This section traces a search for the strain along [100] under uniaxial stress at which the volume per atom of PdPt3Si4 (Pm) equals 14.810 Å³, within 0.006 Å³, based on PET-OMAD-S calculations performed in UPET. No settings other than -1.5, -0.75, 0, +0.75 and +1.5 % were considered in the runs.

We begin at -1.5 %, where the calculation yields 14.733 Å³. The current value is too low, and the physics offers a clear guide here: stretching a crystal usually gives it more volume. Following this, the search turns to -0.75 %, where the value is 14.761 Å³.

A straight line through the last two runs reaches the target at about +0.56 %. The nearest available setting is +0.75 %, which gives 14.822 Å³. Because the target falls between the results at -0.75 % and +0.75 %, the next choice is 0 %, lying in between, which returns 14.790 Å³. No available setting meets the target of 14.810 Å³ within the tolerance. The results for the neighbouring settings 0 % and +0.75 % bracket it, but both miss. Of the two, +0.75 % comes closest, giving 14.822 Å³, and linear interpolation places the target at roughly +0.47 %.